This section finds the share of Se replaced by Te that gives SnSeS (single layer) a lattice parameter a of 3.8101 Å, within 0.0040 Å. All runs used PET-OMAD-S as implemented in UPET 0.3.1. Only 0, 25, 50, 75 and 100 % are available as settings for the runs.

The first run, at 50 %, gives 3.7706 Å. Since the result is too low, we tried 75 % to see the trend. It gives 3.7983 Å. We went further in the same direction, to 100 %. This gives 3.8081 Å. The target was 3.8101 Å, and this result is within the tolerance. The search ended after three runs.

We list the runs in the table below. They appear in the order in which they were made.

| share replaced (%) | a (Å) |
|---|---|
| 50 | 3.7706 |
| 75 | 3.7983 |
| 100 | 3.8081 |